Goal: among 15 crystals of two elements, one with a density of 12.4 g/cm³, within 0.3 g/cm³. Candidates run one by one with LDA in SIESTA. Mean atomic mass is known for all candidates and listed here:

| candidate | mean atomic mass (u) |
|---|---|
| NiRu (P4/mmm) | 79.9 |
| MoTe2 (CdI2 type) | 117.0 |
| Be2Si (antifluorite) | 15.4 |
| SiC (NiAs type) | 20.0 |
| ZrHf3 (Pmm2) | 156.7 |
| Co2Ni (P4/nmm) | 58.9 |
| MoTe2 (P6_3/mmc) | 117.0 |
| CoO (R-3m) | 37.5 |
| AlRh (CsCl type) | 64.9 |
| GaCl3 (R-3c) | 44.0 |
| TiAl2 (fluorite) | 33.9 |
| BSb (P3m1) | 66.3 |
| PdGe2 (Cmce) | 83.9 |
| YIn3 (Cu3Au type) | 108.3 |
| Al3Au (Cu3Au type) | 69.5 |

Among crystals of two elements, a higher mean atomic mass has mostly gone with a higher density in earlier results. The choice follows this.

Run 1 is Be2Si, with density at 2.2 g/cm³. The value lies below the target, and a candidate with a higher mean atomic mass is taken: ZrHf3 (156.7 u), which gives 12.4 g/cm³. This crystal lies within tolerance of the target, and the search is complete.